Target: a mean nearest-neighbour distance of 3.175 Å for Sr3BiAs (Pm-3m), to within 0.006 Å. Variable: pressure. Calculations: r2SCAN+SOC, the unnamed code. Calculations are available only at 0, 1.5, 3 and 4.5 GPa.

The search begins at 1.5 GPa with a result of 3.125 Å. It is known that pressure usually brings the atoms closer together. As the value so far is too low, the search continued with 0 GPa. The result was 3.173 Å. This satisfies the tolerance for the target value 3.175 Å, and the search ends after two runs.